Finding a given formation energy among crystals of space group Immm

The target is a formation energy of −3.9392 eV/atom, within 0.1000 eV/atom, among 14 crystals of space group Immm. Each candidate's formation energy is calculated in turn with SevenNet-l3i5 in SevenNet 0.13.0.

For every candidate, the mean atomic mass is known in advance:

```
candidate	mean atomic mass (u)
RhRu2	101.7
TaMo3	117.2
HfSi3O8	32.6
Cs2CdClF3	67.2
CaHf4Zn2SnO12	59.8
Si3GeO8	23.7
Zr4GeO10	39.8
La2ScS3	69.8
Sc6GaN7	31.3
BiSbTe3	142.7
Sr2CaF6	36.6
TiSiSn2O8	36.8
Au4Pt	196.6
ZrSi2SnO8	32.8
```

In earlier results for crystals of space group Immm, the formation energy was mostly higher where the mean atomic mass was higher. I took this as the guide for the search. The first candidate is Au4Pt, with a formation energy of 0.0291 eV/atom. Above the target. Sr2CaF6 has a lower mean atomic mass, 36.6 u, and gives −3.9723 eV/atom. This is the crystal I was looking for, so the search ends here.